### Finding a crystal with a set formation energy among crystals that contain indium

Among 9 crystals that contain indium, one with a formation energy of −1.418 eV/atom is sought. The tolerance is 0.050 eV/atom. Calculations use MACE-MPA-0 in MACE and cover one candidate per run.

For each candidate, the volume per atom was calculated earlier. The table below collects these values.

| candidate | structure | volume per atom (Å³) |
|---|---|---|
| Ga3InAs4 | P3m1 | 25.27 |
| Sc3InN4 | Pmmm | 11.81 |
| TiAlIn2SbAs3 | Cm | 28.23 |
| AlGa4InN6 | P3m1 | 12.17 |
| AlIn2AsP2 | Imm2 | 25.41 |
| YIn4N5 | C2/m | 13.40 |
| Ba2LaInCu2O7 | Pmm2 | 15.40 |
| Al3In2As4P | Imm2 | 24.95 |
| GaIn3BiAs3 | Amm2 | 30.91 |

Among crystals that contain indium, a larger volume per atom mostly goes with a higher formation energy. Earlier results show this. The search uses it as a guide.

The search starts with Ga3InAs4. The calculated formation energy is −0.304 eV/atom. The value lies above the target. So the next candidate should have a smaller volume per atom. YIn4N5 is chosen, at 13.40 Å³. Its result is −0.151 eV/atom. The step to YIn4N5 went the wrong way. The volume per atom is therefore not the only factor. Since the value is too high, Sc3InN4 follows. Its volume per atom of 11.81 Å³ is smaller. The calculation gives −1.388 eV/atom. The tolerance is met. This crystal is the result of the search.